### Matching a target effective electron mass within crystals that contain gallium

Using PBE+D4 in CP2K 2026.2, I calculate the effective electron mass of one candidate at a time, looking among 10 crystals that contain gallium for a value of 0.319 mₑ within 0.010 mₑ. I used structures that had already been relaxed with PBE.

Earlier calculations give the minimum direct gap of each candidate:

```
candidate   structure  minimum direct gap (eV)
Ga2InAsP2        Imm2                     0.44
AlGa2InO6          R3                     2.55
AlGa5N6            R3                     2.09
AlGa5As6           R3                     0.36
Al2GaInO6          Cm                     2.58
Al2Ga5InP8         Cm                     1.17
CsRbGa2S4          C2                     2.84
AlGa2InO6          Cm                     1.71
Al3GaIn2N6         Cm                     1.57
Ga3AlN4          R-3m                     1.38
```

Within crystals that contain gallium, earlier results link a larger minimum direct gap to a larger effective electron mass in most cases. I let this steer the search.

1. Starting with AlGa5N6, I obtain 0.188 mₑ.
2. Since the value falls short, I move to a larger minimum direct gap and choose Al2GaInO6 (2.58 eV). The result is 0.293 mₑ.
3. The linear estimate from the last two runs is a minimum direct gap near 2.70 eV. The closest remaining candidate is CsRbGa2S4, at 2.84 eV. It gives 0.322 mₑ.

This is the crystal I was looking for, so the search ends here.